Our target is an effective electron mass of 0.220 mₑ for ZnCd3Se4 (I-42m), with a tolerance of 0.010 mₑ. The setting we vary is the number of layers, and each run uses LDA in CP2K. The crystal structures were relaxed beforehand with PBE+D3(BJ), a different method from the one used for these values. Only the settings 1, 2, 3 and 5 layers can be used for runs.

Our first setting is 1 layer. The result is 0.319 mₑ. The first run used the setting at one end of the available range, and its result was too high. That leaves only the settings on one side, so the workflow moves on to 2 layers, which gives 0.220 mₑ. With that, the target is reached within the tolerance and the workflow stops.